Finding the strain along [0001] under uniaxial stress that gives HfTiCN (R3m) the volume per atom we want

At what strain along [0001] under uniaxial stress does the volume per atom of HfTiCN (R3m) reach 11.119 Å³, to within 0.020 Å³? In this example we answer that question with MACE-MPA-0 calculations in MACE. Only the following settings are available for the runs: 0, +1.2, +2.4 and +3.6 %.

At 0 %, the first run comes out at 11.002 Å³. So far the value is too low. Since stretching a crystal usually gives it more volume, the next setting to try is +2.4 %, which gives 11.171 Å³. The last two runs define a straight line, which crosses the target near +1.7 %. The closest setting on offer is +1.2 %. It gives 11.085 Å³. The settings +1.2 % and +2.4 % are neighbours, and the target of 11.119 Å³ lies between their results, but neither result is within the tolerance. The closest is +1.2 %, with 11.085 Å³. A straight line between the two results would reach the target at about +1.7 %.